**The mean nearest-neighbour distance of crystals of space group Immm that contain platinum and the search for a set value**

Which of 12 crystals of space group Immm that contain platinum has a mean nearest-neighbour distance of 2.58 Å, within 0.01 Å? We calculate the mean nearest-neighbour distance with MACE-MPA-0 in MACE, one candidate at a time. We already have the mean atomic mass for all candidates. They are listed here.

```
candidate  mean atomic mass (u)
Fe3Pt2                   111.54
NbPt2                    161.02
PtRu2                    132.41
Pt2W                     191.33
Nb2PtSi2                  87.41
Ni2Pt                    104.16
Li2PtO2                   48.19
Cu4Pt                     89.85
VPt2                     147.03
Cu2Pt                    107.39
Au2Pt                    196.34
CoNi5Pt2                  92.82
```

Earlier results for crystals of space group Immm that contain platinum show that a higher mean atomic mass mostly goes with a larger mean nearest-neighbour distance. This guides the choice.

1. The first candidate is VPt2. Its mean nearest-neighbour distance comes out at 2.71 Å.
2. Since the result is too high, we choose a crystal with a lower mean atomic mass. This is Fe3Pt2, at 111.54 u. Its result is 2.64 Å.
3. From a straight line through the two most recent points, a mean atomic mass of about 81.12 u is expected to meet the target. Among those left, Nb2PtSi2 (87.41 u) is nearest, and its result is 2.49 Å.
4. A straight line through the last two results puts the target at a mean atomic mass of about 101.89 u. Of the remaining candidates, Ni2Pt comes nearest (104.16 u). It gives 2.58 Å.

That matches the target. The search stops here.